Finding a crystal with a chosen shear modulus among crystals that contain palladium

This section searches 9 crystals that contain palladium for a shear modulus of 55.6 GPa within 2.0 GPa. Each candidate is calculated in turn with SevenNet-l3i5 in SevenNet.

The following table shows the formation energy of each candidate, taken from earlier calculations.

\begin{tabular}{lrr}
\hline
candidate & structure & formation energy (eV/atom) \\
\hline
Co2Ni2Cu3Pd & Pmm2 & 0.02 \\
NiPdPt2 & Pmmm & 0.00 \\
CaPd2AsP & P4mm & -0.79 \\
TiV3Co3PdSi4 & Pm & -0.64 \\
InAuPdSn & P3m1 & -0.37 \\
CoNi2Pd & P2/m & 0.09 \\
VFeNi3Pd3 & P-4m2 & -0.10 \\
LiPd & WC type & -0.44 \\
Fe6Co5Pd & Pmmm & -0.08 \\
\hline
\end{tabular}

Among crystals that contain palladium, a higher formation energy mostly goes with a higher shear modulus, according to earlier results. The search uses this to pick the next candidate. We begin with LiPd, which gives 26.6 GPa. This is too low, so we turn to a crystal with a higher formation energy: NiPdPt2, with 0.00 eV/atom, which gives 56.9 GPa. This crystal is the one the search looks for, so it ends here.